# Finding the pressure that gives SrTi2PbO6 (I-42m) its wanted mean nearest-neighbour distance

This search targets a mean nearest-neighbour distance of 2.080 Å, within 0.003 Å, for SrTi2PbO6 (I-42m). The variable is the pressure, and PBEsol calculations in GPAW 26.7.0 supply each value. We restrict the runs to 0, 4, 8, 12 and 16 GPa, and no intermediate settings are computed.

Starting at 16 GPa, we find 2.042 Å. The value so far is too low. Since pressure usually brings the atoms closer together, the search moves to 8 GPa, which gives 2.067 Å. A straight line through the last two runs reaches the target at about 3.8 GPa. The nearest available setting is 4 GPa, and it gives 2.081 Å. This is within the tolerance of the target value, so the search ends.